## Screening crystals that contain indium by mean nearest-neighbour distance

Among 12 crystals that contain indium, the target is a mean nearest-neighbour distance of 2.636 Å to within 0.030 Å. Calculations use PET-MAD-S 1.6 in UPET and treat one candidate at a time.

The mean atomic mass of each candidate is already known and listed below.

```
candidate,structure,mean atomic mass (u)
Al3In2As5,C2,68.52
ScInN2,Pmm2,46.95
AlInCu,Fmmm,68.45
InIrP,half-Heusler,112.67
Ga3InP4,I-42m,55.99
AlInBi2,P-4m2,139.94
Ga2In2SbP3,Fmm2,72.97
Al4In4Sb3AsP4,R3m,70.71
AlIn3P4,Amm2,61.92
Al4In2PN5,P3m1,36.55
In2Te3,P6_1,122.49
AlInCdO4,R3m,45.46
```

Among crystals that contain indium, a higher mean atomic mass has mostly gone with a larger mean nearest-neighbour distance in earlier results, and the search uses this as a guide.

Candidate 1, Ga3InP4, yields 2.384 Å. To bring the value up, Ga2In2SbP3 is chosen for its higher mean atomic mass of 72.97 u. It yields 2.464 Å. Linear estimate from the last two results: a mean atomic mass of about 109.48 u. Nearest remaining candidate: InIrP (112.67 u). Result: 2.624 Å. This crystal meets the target of 2.636 Å, and the search stops here.